The question is at which strain along [100] under uniaxial stress the volume per atom of AlGaIn4Sb6 (Cm) comes to 33.04 Å³, within 0.02 Å³. It was answered by calculations with PBEsol using VASP. Results can be obtained at 0, +1, +2 and +3 %, and at no other settings.

The calculation at 0 %, the first of the series, gave 32.69 Å³. The result up to this point was too low. This, together with the fact that stretching a crystal usually gives it more volume, led to +1 % being calculated next, and 32.80 Å³ was obtained. A straight line through the last two runs reaches the target at about +3.2 %. The nearest available setting, +3 %, gave 33.03 Å³. As this falls within the tolerance, no further settings were examined.